For BaTiO3 (R3m), the strain along [0001] under uniaxial stress was sought at which the band gap equals 1.810 eV to within 0.020 eV, using SIESTA with PBEsol. Only the settings -4.5, -3, -1.5 and 0 % can be used for the runs.

The search was started at 0 %, where a value of 2.232 eV was obtained. The first run was made at the extreme end of the available settings, and its result was too high. Only settings on one side therefore remain, and -1.5 % was taken next. It gave 2.112 eV. From a straight line through the last two points, the target is expected at approximately -5.3 %, so the nearest available setting, -4.5 %, was used next, giving 1.814 eV. This is within the tolerance of the target, and the search was ended after three runs.

The sequence of runs is reproduced in the table that follows.

```
strain (%),band gap (eV)
0,2.232
-1.5,2.112
-4.5,1.814
```